### Searching among crystals that contain titanium for a chosen longitudinal speed of sound

Goal: find which of 10 crystals that contain titanium has a longitudinal speed of sound of 2.62 km/s, within 0.10 km/s. We calculate the longitudinal speed of sound one candidate at a time with PET-OMAD-S in UPET 0.3.1. Earlier calculations give the mean nearest-neighbour distance for each candidate, listed in the table below.

| candidate | mean nearest-neighbour distance (Å) |
|---|---|
| Rb2TiBr2Cl4 (Imm2) | 2.65 |
| TiMoCN (P4/mmm) | 2.12 |
| Ti6C5 (C2/m) | 2.07 |
| TiNiSn (half-Heusler) | 2.54 |
| HfTiSi4 (F222) | 2.58 |
| HfTi3C2N2 (Pmm2) | 2.14 |
| Ti2BeRu (P4/mmm) | 2.60 |
| TiW3C2N2 (P3m1) | 2.15 |
| HfTiN2 (P-6m2) | 2.17 |
| Ti2TaC2N (P-3m1) | 2.14 |

For crystals that contain titanium, earlier results link a larger mean nearest-neighbour distance to a lower longitudinal speed of sound in most cases. That guides which candidate comes next.

Starting candidate HfTi3C2N2. Result: 8.00 km/s. Since the value is too high, we try Rb2TiBr2Cl4, which has a larger mean nearest-neighbour distance (2.65 Å). Result: 2.59 km/s. That matches 2.62 km/s, and the search ends with this crystal after two runs.